Screening crystals of space group P3m1 for a desired effective hole mass

Which of 10 crystals of space group P3m1 has an effective hole mass of 0.40 mₑ, within a tolerance of 0.02 mₑ? To answer this, the effective hole mass of individual candidates is calculated in turn with PBE in CP2K. Prior to these calculations, the crystal structures were relaxed with PBEsol. For each candidate, the minimum direct gap has been determined in previous calculations, as summarised in the table below.

| candidate | minimum direct gap (eV) |
|---|---|
| YScO3 | 4.078 |
| Al2InAsP2 | 1.145 |
| Zn5SnS6 | 0.768 |
| Al2SbAs | 0.315 |
| GaBPN | 0.530 |
| Zn2CdS3 | 1.479 |
| Al7InN8 | 1.490 |
| SiPbC2 | 0.939 |
| Si4GeC5 | 3.112 |
| AlGaInP3 | 1.129 |

In selecting candidates, use is made of the observation, based on earlier results for crystals of space group P3m1, that a larger minimum direct gap is mostly associated with a larger effective hole mass.

The first candidate is Al7InN8, with an effective hole mass of 0.80 mₑ. The result is above the target, which points to a crystal with a smaller minimum direct gap. For Al2SbAs, with a minimum direct gap of 0.315 eV, the value obtained is 0.23 mₑ. A straight line through the last two results places the target at a minimum direct gap of about 0.665 eV. Of the remaining candidates, Zn5SnS6 comes nearest, with 0.768 eV, and it gives 0.56 mₑ. Linear estimation from the two latest results indicates a minimum direct gap of about 0.548 eV. Of those remaining, GaBPN (0.530 eV) is the nearest, and it gives 0.40 mₑ. With this result, the crystal sought has been found, the target of 0.40 mₑ having been met after four runs.